Screening of crystals that contain oxygen for bulk modulus

This memo describes a search among 9 crystals that contain oxygen for one with a bulk modulus of 91.8 GPa, within 5.0 GPa. Candidates are calculated one by one with MACE-MPA-0 in MACE. Earlier calculations provide the volume per atom for each candidate. These values are given in the following table.

| candidate | volume per atom (Å³) |
|---|---|
| Zr2SiSnO8 (P-1) | 11.667 |
| Zn6Al3GaO12 (Cm) | 11.089 |
| FeNi2PO6 (R3) | 9.409 |
| La2FeBiO6 (R-3) | 14.854 |
| Ti4O (Pm-3m) | 13.845 |
| Ca6SnPbO2 (Fm-3m) | 23.370 |
| SiO2 (rutile) | 8.122 |
| YCu3Au2O6 (C2/m) | 15.329 |
| Sr2MnInO5F (Pmmm) | 13.533 |

Within crystals that contain oxygen, earlier results show a lower bulk modulus for most of those with a larger volume per atom. This serves as a guide in choosing among the candidates. The initial candidate is Zn6Al3GaO12, which gives 162.7 GPa. Since the result exceeds the target, the next candidate should have a larger volume per atom. This is YCu3Au2O6 (15.329 Å³), which gives 79.5 GPa. A linear estimate from the last two results places the target near a volume per atom of 14.702 Å³. The closest remaining candidate is La2FeBiO6, at 14.854 Å³. Its result is 93.5 GPa. This is the crystal in question, and no further candidates are examined.